Objective: the strain along [0001] under uniaxial stress at which Al2In5As5P2 (R3m) has a mean nearest-neighbour distance of 2.5521 Å, to within 0.0010 Å. Method: PBEsol as implemented in CP2K 2026.2. Calculations are available only at the following settings: -1, 0, +1 and +2 %.

An initial run at -1 % gives 2.5442 Å.
The current value is too low. Since stretching a crystal usually moves its atoms apart, the next run uses 0 % and gives 2.5518 Å.
This meets the target of 2.5521 Å within tolerance, and the search stops.